Identification of a crystal with a specified Debye temperature among crystals that contain hafnium

This search concerns 11 crystals that contain hafnium, of which one with a Debye temperature within 20 K of 468 K is to be found. Each candidate is evaluated separately in VASP 6.6.1 with PBE. The following values of mean nearest-neighbour distance were taken from earlier calculations on the candidates.

| candidate | structure | mean nearest-neighbour distance (Å) |
|---|---|---|
| MgHf2ZnO6 | R3 | 2.04 |
| HfS | WC type | 2.61 |
| HfMn | WC type | 2.83 |
| HfZnP2 | R3m | 2.44 |
| ZrHf3O8 | C222 | 2.07 |
| HfZn2 | cubic Laves | 2.75 |
| Zr2HfN3 | Immm | 2.27 |
| HfSiGe2O8 | P2 | 1.84 |
| SrHf2SnO6 | P4/mmm | 2.24 |
| HfTi2N3 | P-3m1 | 2.17 |
| Hf3PtS8 | R-3m | 2.49 |

For crystals that contain hafnium, earlier results indicate that the Debye temperature is mostly lower where the mean nearest-neighbour distance is larger. The candidates are chosen on this basis.

Starting with HfZnP2, a value of 197 K was obtained. As the last result is too low, HfSiGe2O8, with a smaller mean nearest-neighbour distance (1.84 Å), was calculated next and gave 553 K. A linear estimate from the last two points places the target near a mean nearest-neighbour distance of 1.98 Å. The closest remaining candidate is MgHf2ZnO6, at 2.04 Å, which yielded 482 K. With this result inside the tolerance, the search among the crystals was concluded after three runs.